Which of the 11 crystals of three elements reaches a density of 3.8 g/cm³, within 0.2 g/cm³? The candidates are calculated in turn with PBE, using VASP. For all candidates, the mean atomic mass is known in advance:

| candidate | structure | mean atomic mass (u) |
|---|---|---|
| HfSnS4 | Imma | 70.9 |
| Al4CoRh | R-3m | 45.0 |
| Sr2HN | R-3m | 47.6 |
| Nb2MoN3 | P-3m1 | 54.0 |
| CsCu3S2 | P-3m1 | 64.6 |
| Ba2TiO4 | I4/mmm | 55.2 |
| Mn3Cr3Bi2 | P-6m2 | 92.3 |
| Al4GeC2 | R3m | 29.2 |
| Cd5PbSe6 | P3m1 | 103.6 |
| Ni2PdSn | Heusler | 85.6 |
| Si2Ge3Pb | I-4m2 | 80.2 |

Among crystals of three elements, a higher mean atomic mass has mostly been found together with a higher density in earlier results. The search makes use of this. Starting with Ba2TiO4, the density is found to be 5.8 g/cm³. Since the value lies above the target, Al4GeC2 follows, with its lower mean atomic mass of 29.2 u. It yields 3.3 g/cm³. Since the value lies below the target, Sr2HN follows, with its higher mean atomic mass of 47.6 u. It yields 3.9 g/cm³. The result falls within the tolerance, and the search among the crystals stops here after three runs.